The question here concerns SrNbO3 (cubic perovskite): for what biaxial strain in the (001) plane is its volume per atom equal to 13.205 Å³, within 0.040 Å³? I address it with PBE, as implemented in VASP 6.6.1. The available data are limited to the settings -2.4, -1.2, 0, +1.2 and +2.4 %.

A first calculation at 0 % yields 13.402 Å³. It is known that stretching a crystal usually gives it more volume. With the current value too high, this points me towards -1.2 %, where the result is 13.185 Å³. That is close enough to 13.205 Å³, and the search is complete. Interpolation between the calculated points places exactly 13.205 Å³ at approximately -1.09 %.